Which of the crystals of space group P3m1 has the wanted minimum direct gap

Here I look among 14 crystals of space group P3m1 for one with a minimum direct gap of 0.43 eV within 0.08 eV, calculating each candidate in turn with LDA in FLEUR. I took the crystal structures from earlier relaxations with PBE. The mean atomic mass of each candidate is already known and listed below.

```
candidate,mean atomic mass (u)
LuScO3,53.58
HgPbS2,117.98
Al2InN3,35.13
MgCd2TeSe2,89.11
Mg2Cd2TeSe3,79.74
ScAlP2,33.47
LuAlO3,49.99
Zn3Te2Se,88.39
LiYSeO,47.70
MgZn2CdTe4,97.23
MgSiN2,20.10
LiYTeO,59.86
Zn3CdTe4,102.37
LiYSO,35.98
```

Among crystals of space group P3m1, a higher mean atomic mass has mostly gone with a smaller minimum direct gap in earlier results, and this guides my choice.

1. My first choice is ScAlP2, which gives 1.66 eV.
2. Too high. I move to a higher mean atomic mass and choose Mg2Cd2TeSe3 (79.74 u), which gives 0.67 eV.
3. A straight line through the last two results puts the target at a mean atomic mass of about 90.96 u. Of the crystals left, MgCd2TeSe2 comes nearest (89.11 u), and it gives 0.43 eV.

This is the crystal I was looking for, found after three runs.